For Ti4Ni3PtSi4 (Pm), the biaxial strain in the (001) plane giving an in-plane stress of −2.61 GPa within 0.20 GPa is located with CHGNet 0.3.0 calculations in the chgnet package. The settings available for runs are limited to -2.4, -1.2, +1.2 and +2.4 %.

The calculation at +2.4 % yields 2.27 GPa. It is known that more stretching needs more tensile stress. With the current value too high, +1.2 % was therefore chosen next, and 1.27 GPa was obtained. The linear estimate based on the last two runs is −3.5 %. Taking the nearest available setting, −2.4 %, yields −2.70 GPa. This is within the tolerance, and the search ends.